Calculations with r2SCAN in the unnamed code are used, one candidate at a time, to find which of 12 crystals that contain gallium has a formation energy of -0.42 eV/atom to within 0.02 eV/atom.

The table below lists the volume per atom of each candidate, taken from earlier calculations.

| candidate | structure | volume per atom (Å³) |
|---|---|---|
| CaGaN | P4/nmm | 15.861 |
| V3Ga3N8 | P-6 | 12.894 |
| Ga3As2P | Imm2 | 21.871 |
| Zr2Ti2Al3Ga | P2/m | 17.576 |
| GaBSbAs | P3m1 | 20.727 |
| YGaIn2N4 | Cm | 15.126 |
| Ga3InAs2P2 | P3m1 | 22.823 |
| GaRu | CsCl type | 13.478 |
| Sc2Zn2GaInO8 | Cm | 12.098 |
| GaIn2As3 | Imm2 | 26.466 |
| Lu2Ga8Co | P4/mmm | 16.958 |
| YGa9In2N12 | P1 | 12.543 |

As earlier results for crystals that contain gallium show, those with a larger volume per atom tend to have a higher formation energy, which serves as a guide in choosing candidates.

The first candidate is Sc2Zn2GaInO8, with a formation energy of -2.41 eV/atom. The result is too low, so the next candidate should have a larger volume per atom: GaIn2As3, at 26.466 Å³, which gives -0.40 eV/atom. This crystal is therefore the one that was sought.